The aim is to find which of 15 films that contain aluminium has an ionisation energy of 5.44 eV, within 0.09 eV. The ionisation energy is calculated with PBE+D3 in CP2K, one candidate at a time. All crystals were first relaxed with PBEsol, and the calculations were then performed on the relaxed structures.

The table below gives the band gap of each candidate, taken from earlier calculations.

| candidate | crystal structure | film | band gap (eV) |
|---|---|---|---|
| AlInO3(11-20) | R3c | 5.2 Å | 1.670 |
| AlIn2Sb3(100) | I-4m2 | 4.5 Å | 1.051 |
| AlGaInAs3(100) | Imm2 | 8.2 Å | 0.969 |
| Al2AsP(11-20) | R3m | 5.9 Å | 0.285 |
| AlGaO3(100) | C2/m | 5.8 Å | 3.122 |
| Al2SbAs(11-20) | P3m1 | 4.2 Å | 1.693 |
| AlGa2As3(11-20) | P3m1 | 10.1 Å | 0.751 |
| Al2PN(11-20) | R3m | 5.2 Å | 0.848 |
| GaAlSb2(100) | P-4m2 | 19.6 Å | 0.588 |
| AlGaBi2(11-20) | P3m1 | 11.2 Å | 0.500 |
| AlN(10-10) | wurtzite | 5.4 Å | 2.554 |
| Al2GaIn3N6(010) | Cm | 5.0 Å | 0.610 |
| Al2BP3(100) | I-4m2 | 3.6 Å | 1.482 |
| AlB2PN2(100) | Imm2 | 5.1 Å | 0.631 |
| CaLiAlF6(11-20) | P312 | 10.0 Å | 6.303 |

Among films that contain aluminium, a larger band gap has mostly gone together with a higher ionisation energy in earlier results, and the search uses this as a guide.

1. The first candidate is GaAlSb2(100), and its ionisation energy comes out as 4.61 eV.
2. As the result falls short of the target, we turn to a crystal with a larger band gap, namely Al2SbAs(11-20) (1.693 eV), which yields 5.50 eV.

Its result matches the target of 5.44 eV within the tolerance, so the search stops after two runs with this crystal.